The question is at which biaxial strain in the (010) plane the mean nearest-neighbour distance of CrPtO2 (C2/m) reaches 1.9550 Å, within 0.0020 Å. I answered it with PBEsol calculations in the unnamed plane-wave code. At the moment the only settings I can compute are -2, -1, 0, +1 and +2 %.

Starting at 0 %, I got 1.9656 Å. Right now the value is too high. Since stretching a crystal usually moves its atoms apart, I moved to -2 %. The value there is 1.9427 Å.

Drawing a straight line through the last two points puts the target near -0.9 %. The nearest setting I can use is -1 %. It gives 1.9551 Å. That is within the tolerance, so the search stops here.